### Which of the crystals of three elements has the wanted minimum direct gap

The question is which of 12 crystals of three elements has a minimum direct gap of 2.7 eV, within 0.1 eV. We calculate the minimum direct gap one candidate at a time, with PBEsol+D3(BJ) in Quantum ESPRESSO 7.5. The geometry of each crystal comes from an earlier relaxation with PBE+D3(BJ).

Each candidate's mean atomic mass is known in advance. Here they are.

| candidate | structure | mean atomic mass (u) |
|---|---|---|
| In4SeS3 | P3m1 | 79.3 |
| AlB3N4 | Pmm2 | 14.4 |
| Al4SeS3 | P3m1 | 35.4 |
| GaInS2 | P-6m2 | 62.2 |
| ZnCdCl4 | C2/m | 53.3 |
| GaInSe2 | R3m | 85.6 |
| CdH2O2 | P-3m1 | 29.3 |
| Ga4SeS3 | P3m1 | 56.8 |
| Sb2Te2Se | R3m | 115.5 |
| GaInSe2 | P-6m2 | 85.6 |
| CaH2O2 | P-3m1 | 14.8 |
| Sn5Se7S3 | Cm | 82.8 |

Among crystals of three elements, a higher mean atomic mass has mostly gone with a smaller minimum direct gap in earlier results. We use this to decide which candidate to try. Our first choice is Ga4SeS3. The result is 1.3 eV. The value falls short, so we go to CdH2O2, whose mean atomic mass of 29.3 u is lower. We obtain 1.9 eV. We are below the target, so we move to a lower mean atomic mass and take AlB3N4 (14.4 u). The result is 2.7 eV. So this is the crystal in question, and no further candidates need to be checked.